I search for the pressure that gives CdO (rock salt) a volume per atom of 12.870 Å³ (tolerance 0.060 Å³), calculating with r2SCAN in VASP 6.6.1. Runs are possible at 0, 4, 8 and 16 GPa only, so I have to work with those points.

The first setting I try is 0 GPa. Result: 13.182 Å³. The last result is too high, and pressure lowers the volume per atom. I therefore chose 4 GPa as the next setting. Result: 12.854 Å³. That is within the tolerance, so I stop here after two runs.